The search looks among 11 crystals of space group P3m1 for one with a volume per atom of 20.3 Å³, within 0.4 Å³. Candidates are calculated one by one with r2SCAN+rVV10 in VASP. The mean atomic mass is already known for each candidate:

```
candidate    mean atomic mass (u)
HfTeO                         107
Zr2Ta                         121
NiPdRuSi6                      48
Hf4SeS7                        85
CdGeSe                         88
ZnGeSe                         72
Al3B3Sb2N4                     34
Hf3SeS5                        86
Al2In4Sb3N3                    77
SiC                            20
HgGeSe                        117
```

For crystals of space group P3m1, earlier results link the mean atomic mass to the volume per atom: where the mean atomic mass is higher, the volume per atom is mostly larger. The choice of candidates follows this. The search starts with ZnGeSe, which gives 19.3 Å³. Since the value is below the target, Hf4SeS7 is chosen for its higher mean atomic mass of 85 u. Its result is 22.7 Å³. By a straight line through the two latest results, the target lies near a mean atomic mass of 76 u. The nearest remaining candidate is Al2In4Sb3N3, with 77 u, which gives 20.5 Å³. The search ends with this crystal, which meets the target of 20.3 Å³ after three runs.